The question is which of 12 crystals of space group R3m that contain phosphorus reaches an elastic constant C11 of 81 GPa, within 3 GPa. I compute the candidates one by one with PBEsol in the unnamed code. Earlier calculations provide the mean nearest-neighbour distance for each candidate, as follows.

```
candidate	mean nearest-neighbour distance (Å)
Al3GaInP5	2.38
Al4SbAs2P	2.45
In5Sb3P2	2.66
AlGa4P2N3	2.03
Ga4SbAs2P	2.44
AlInP2	2.41
Al7As6P	2.44
Al3B2AsP4	2.16
In2SbP	2.62
In4SbAs2P	2.63
ZnAlPSe	2.36
Al5AsP3N	2.23
```

My choice was guided by earlier results for crystals of space group R3m that contain phosphorus. In these, a larger mean nearest-neighbour distance mostly comes with a lower elastic constant C11.

My first calculation is for Al7As6P and gives 136 GPa.

The result is too high. I move to a larger mean nearest-neighbour distance and try In5Sb3P2 (2.66 Å), which gives 82 GPa.

It matches the target of 81 GPa, so the search ends with this crystal.